For MgZnO2 (R3m), the biaxial strain in the (0001) plane is changed until the minimum direct gap is 4.22 eV, within 0.01 eV. All runs are done with PBE0@PBE in GPAW. The crystal structures were relaxed beforehand with another method, PBEsol. Only the values -2.4, -1.2, 0, +1.2 and +2.4 % can be sampled in the calculations.

The first run, at −2.4 %, gives 4.24 eV. Run one used the outermost setting, and the value came out too high. The remaining settings are all on one side. The search moved to −1.2 %. This run gave 4.22 eV. This meets the target of 4.22 eV within the tolerance. The search ends.